The density of states near the Fermi level of TiTa (Cmmm) depends on the strain along [100] under uniaxial stress. Which strain along [100] under uniaxial stress gives 1.862 states/eV per atom, within 0.004 states/eV per atom? PBE calculations in VASP are used to find out. Runs are available only at -2.4, -1.2, 0, +1.2 and +2.4 %.

Starting at 0 % gives 1.821 states/eV per atom. This is below the target. To find the direction, a second run is made at +1.2 %. It gives 1.841 states/eV per atom. A straight line through the two latest runs meets the target at about +2.5 %. At +2.4 %, the nearest setting, the run gives 1.861 states/eV per atom. This meets the target of 1.862 states/eV per atom. No further runs.

All runs are listed below in the order in which they were made.

```
strain (%)	DOS within 0.2 eV of the Fermi level (states/eV per atom)
0	1.821
1.2	1.841
2.4	1.861
```